## Finding the thickness of a film with (101) faces that gives BeO (P4_2/mnm) a chosen minimum direct gap

For BeO (P4_2/mnm), we want the thickness of a film with (101) faces that gives a minimum direct gap of 5.98 eV within 0.01 eV. Calculations with PBEsol in GPAW settle this. Before these calculations, all structures had been relaxed with HSE06. The set of possible settings is limited to 4.6, 7, 9.3 and 11.6 Å.

Starting at 11.6 Å, we get 6.09 eV. Since the first run already used a setting at the edge of the range and gave too high a value, only one direction is left. The run with 7 Å gives 5.98 eV. The result lies within the tolerance, and the search is done after two runs.